This study searches for the biaxial strain in the (0001) plane that brings the electronic permittivity of HfS2 (CdI2 type) to 9.62, to within 0.10, using PBE+D3(BJ) calculations in VASP. Runs can be performed at -3, -1.5, 0, +1.5 and +3 %, and at no settings in between.

The search begins at 0 %, with a result of 9.03. As the result is too low and the direction of change is not yet known, we try -1.5 % next and obtain 9.59. The value is close enough to the target, and the search ends after two runs.